Target volume per atom: a search among crystals of space group Pn-3m

Candidates: 9 crystals of space group Pn-3m. Wanted: a volume per atom of 21.0 Å³, tolerance 0.9 Å³. The volume per atom is computed candidate by candidate with PBE in VASP 6.6.1. Each candidate's mean atomic mass is known in advance:

| candidate | mean atomic mass (u) |
|---|---|
| Sr2Ni | 78 |
| Ti2Sn | 71 |
| Ga2As | 71 |
| Li3O2 | 11 |
| KI2 | 98 |
| Ti2Te | 74 |
| V2S | 45 |
| Mo2Sb | 105 |
| Y2N | 64 |

Guide for this search: among crystals of space group Pn-3m, those with a higher mean atomic mass mostly have a larger volume per atom. This comes from earlier results.

Candidate 1 is Ti2Te. The calculated volume per atom is 34.0 Å³. Too high. So the next pick has a lower mean atomic mass. Y2N, with 64 u, gives 24.2 Å³. The result is above the target. V2S has a lower mean atomic mass (45 u) and is tried next. It gives 21.2 Å³. This is the crystal that was looked for. The search ends here.